This section determines the pressure at which ZnHg6S7 (I-4m2) has a lattice parameter a of 4.0959 Å, within 0.0030 Å, using PET-MAD-S 1.6 in UPET 0.3.1. For this search, the permitted settings are 0, 0.5, 1 and 2 GPa and no others.

With the first setting, 0 GPa, the value is 4.1083 Å. So far the value is too high. Since pressure usually shortens the lattice parameters, the next setting lies on the side that corrects this, and 0.5 GPa gives 4.0950 Å.

With this, the search is complete after two runs. Between the runs, interpolation gives about 0.466 GPa for exactly 4.0959 Å.